The biaxial strain in the (0001) plane that gives Zn5NiO6 (P3m1) a chosen in-plane stress

For Zn5NiO6 (P3m1), the in-plane stress depends on biaxial strain in the (0001) plane. The aim is a value of -1.9 GPa, within 0.4 GPa. The calculations are done with rigid-ion Morse in LAMMPS. The settings at which a calculation may be performed are restricted to -2, -1, +1 and +2 %.

At +2 %, the first run yields 2.9 GPa. So far the result was too high. It is known that more stretching needs more tensile stress. That pointed to +1 % as the next setting. The run gave 1.7 GPa.

A straight line through the last two runs reaches the target at about -2.0 %. The nearest available setting is -2 %. It gives -4.1 GPa. A linear estimate puts the target near -0.9 %. The nearest setting available is -1 %. There the result is -1.9 GPa. This meets the target. The setting is -1 %, and the value is -1.9 GPa.